## Determination of the biaxial strain in the (0001) plane at which MgZnHgTe3 (P3m1) attains a specified mean nearest-neighbour distance

The aim is a mean nearest-neighbour distance of 2.752 Å (tolerance 0.002 Å) for MgZnHgTe3 (P3m1), to be reached by adjusting the biaxial strain in the (0001) plane. All runs are carried out with VASP at the PBE level. The available settings are restricted to -4.5, -3, -1.5 and 0 %.

A first calculation is made at −3 %, with the result 2.740 Å.

So far the value is too low. It is known that stretching a crystal usually moves its atoms apart, and the search is therefore moved to 0 %, where 2.765 Å results.

On a straight line through the last two results the target lies near −1.6 %. This is approximated by −1.5 %, which gives 2.752 Å.

The result agrees with the target, 2.752 Å, to within the tolerance. The search is therefore stopped.